## Which of the crystals of two elements has the wanted volume per atom

The target was a volume per atom of 15.34 Å³, within 0.30 Å³, and the candidates were 10 crystals of two elements. I calculated them one at a time with PBEsol in Quantum ESPRESSO. The table below gives the known mean atomic mass of each candidate.

| candidate | structure | mean atomic mass (u) |
|---|---|---|
| TaV | P2_1/m | 115.95 |
| CoRu2 | Fmmm | 87.02 |
| Ti3Pd | Pm-3n | 62.51 |
| VMn | WC type | 52.94 |
| FeNi2 | P2/m | 57.74 |
| PdSn | Pnma | 112.56 |
| Cu2C | antifluorite | 46.37 |
| FeTe | Cmcm | 91.72 |
| Ag8Sn | I4/mmm | 109.07 |
| HgTe | P3_121 | 164.09 |

Earlier results for crystals of two elements showed that those with a higher mean atomic mass mostly had a larger volume per atom, so I used that to guide the choice.

My first pick was Cu2C, with a result of 9.87 Å³.

The result was below the target, so the next candidate needed a higher mean atomic mass. I chose CoRu2 (87.02 u), which gave 12.89 Å³.

Joining the last two results with a straight line gave about 120.00 u for the mean atomic mass needed. I picked TaV (115.95 u), the nearest one left, and got 15.45 Å³.

That matched the target of 15.34 Å³ within the tolerance, which made this crystal the answer.